### Finding a crystal with a chosen elastic constant C12 among crystals that contain barium

We have 13 crystals that contain barium, and we want to find one with an elastic constant C12 of 52.34 GPa, within 2.00 GPa. The elastic constant C12 is calculated with MACE-MPA-0 in MACE 0.3.16, one candidate at a time.

For each candidate, the formation energy is already known from earlier calculations. The table that follows lists them.

```
candidate,structure,formation energy (eV/atom)
Ba2ScNbSe6,Fm-3m,-1.4123
Ba3Bi2O6,I4/mmm,-2.1433
BaMg2Bi2,P-3m1,-0.6137
BaSnSO2,P4/mmm,-1.7059
BaCaCu2Se4,P4/mmm,-0.9666
BaCdPt,P-6m2,-0.5737
Ba2Zr2Te3Se3,P-6m2,-1.3876
BaTiS3,cubic perovskite,-1.6121
BaTiSe3,cubic perovskite,-1.4202
BaHfAl4,F-43m,-0.0641
BaTiAl2O6,R-3,-3.1249
Ba3C,P6_3/mcm,0.3560
PaBa2LaO6,Fm-3m,-3.4054
```

Among crystals that contain barium, a higher formation energy mostly goes together with a lower elastic constant C12, as earlier results show. This gives us a useful hint for choosing the next candidate.

First we take BaTiS3, for which the elastic constant C12 is 42.02 GPa. Too low. So the next pick has a lower formation energy. Ba3Bi2O6, with -2.1433 eV/atom, gives 54.03 GPa. Because this result is within the tolerance, this crystal is the one we were looking for.